At which strain along [11-20] under uniaxial stress does the transverse strain of WP (WC type) come to 0.502 %, within 0.050 %? I answered this with calculations using PBE in GPAW 26.7.0. Only -2, -1, +1 and +2 % can be used as settings.

I started at −1 %, which gives 0.261 %. I found the value to be too low. As a crystal that is stretched in one direction usually shrinks across it, the next setting to try was −2 %, and it gave 0.525 %. This run, at −2 % with 0.525 %, satisfies the target, and I stopped the search after two runs. Interpolated between the calculated points, the setting for exactly 0.502 % is roughly −1.91 %.